Of 13 crystals of two elements, which reaches a longitudinal speed of sound of 9.419 km/s (tolerance 0.200 km/s)? Each candidate is calculated in turn with MACE-MPA-0 in MACE.

Known in advance for all candidates: the mean atomic mass.

| candidate | structure | mean atomic mass (u) |
|---|---|---|
| SnS | rock salt | 75.4 |
| Si7C5 | P3m1 | 21.4 |
| ScGa3 | Cu3Au type | 63.5 |
| PdSi | P2_13 | 67.3 |
| ZrW | Cmmm | 137.5 |
| HfCo | CsCl type | 118.7 |
| NbN | I4_1md | 53.5 |
| ZrO2 | Pbca | 41.1 |
| FeCu3 | Cu3Au type | 61.6 |
| LiGa3 | Cu3Au type | 54.0 |
| AuO2 | Fd-3m | 76.3 |
| LuIn3 | Cu3Au type | 129.9 |
| Ni3Pt5 | Cmm2 | 143.9 |

Earlier results for crystals of two elements show that a higher mean atomic mass mostly goes with a lower longitudinal speed of sound. This guides the choice of the next candidate.

Run 1: Ni3Pt5. Result 4.367 km/s. Since the value is below the target, ZrO2 follows, with its lower mean atomic mass of 41.1 u. It gives 7.035 km/s. A lower mean atomic mass should raise the result. Candidate Si7C5 (21.4 u) gives 9.311 km/s. This crystal meets the target within tolerance, found after three runs. End of search.